We wanted to find the biaxial strain in its plane at which MoSe2 (single layer) had a film height of 3.318 Å, give or take 0.005 Å. For that we ran LDA in GPAW. Only the settings -2, -1, 0, +1 and +2 % are admissible for the calculations.

To begin with we ran at 0 %, and the result was 3.309 Å.

The value so far was too low. One point could not tell us the direction, so a second run at −1 % was needed, and it gave 3.333 Å.

We ran out of settings without a match. The neighbouring settings −1 % and 0 % bracketed 3.318 Å, yet both results missed the tolerance. Of the two, 0 % came closest, at 3.309 Å. Drawing a straight line between them put the target at roughly −0.4 %.